Setting the pressure to obtain a target density for Ga2CdAs2 (Cmmm)

Our question concerns Ga2CdAs2 (Cmmm): what pressure brings its density to 7.02 g/cm³, give or take 0.03 g/cm³? To find out, we run PBE+D3(BJ) calculations in CP2K. For this task, the runs have been set up at 0, 2, 4 and 6 GPa and at no other settings.

A first run at 0 GPa gives a value of 6.47 g/cm³.

Our current result is too low, and we know that pressure raises the density. This tells us which side of the range to search, and the next run, with 4 GPa, gives 6.88 g/cm³.

If we draw a straight line through the two most recent results, it meets the target near 5.4 GPa. We therefore run at 6 GPa, the closest setting we can use, and get 7.04 g/cm³.

Since the value now falls within the tolerance, no further runs are needed, and the search finishes after three runs.